# Looking through films that contain bromine for a given ionisation energy

The aim is to find, among 8 films that contain bromine, a crystal whose ionisation energy is 5.52 eV within 0.10 eV. We calculate one candidate after another, using SCAN in VASP. The geometries were not relaxed in this step, but earlier with PBEsol. The following table summarises what earlier calculations tell us about the band gap of each candidate.

```
candidate       crystal structure    film  band gap (eV)
Ca2SbBr(11-20)              P-6m2   5.3 Å          1.812
LiBr(001)               rock salt  13.5 Å          5.822
BaBiBrO2(100)                I4mm   6.1 Å          1.822
RbBr(001)               rock salt  17.0 Å          4.935
Ca2BrN(11-20)                R-3m   7.3 Å          1.548
LiAlBr4(100)                 Cmmm  16.8 Å          1.187
CsVBr3(11-20)            P6_3/mmc   7.5 Å          1.738
CsBr(110)               CsCl type  12.0 Å          4.718
```

To choose the next candidate, we rely on a trend seen in earlier results for films that contain bromine: a larger band gap mostly comes with a higher ionisation energy.

We start with RbBr(001), which gives 6.14 eV.

The result is above the target, so we pick a crystal with a smaller band gap. CsBr(110), at 4.718 eV, gives 5.47 eV.

The value agrees with the target within the tolerance, and the search is complete after two runs.